Calculations with PBEsol, run in the unnamed plane-wave code, can tell us at which strain along [100] under uniaxial stress the density of ReMoO6 (P4/mmm) comes to 5.93 g/cm³, within a tolerance of 0.01 g/cm³. The calculations can only be carried out at a fixed set of settings, namely -2, -1, 0, +1 and +2 %.

We begin at +1 %, which gives 5.83 g/cm³. The value so far is too low. Since stretching a crystal usually lowers its density, the next setting to try is −1 %, on the side this points to. It gives 5.93 g/cm³. The value now falls within the accepted range around the target, so the search is complete after two runs.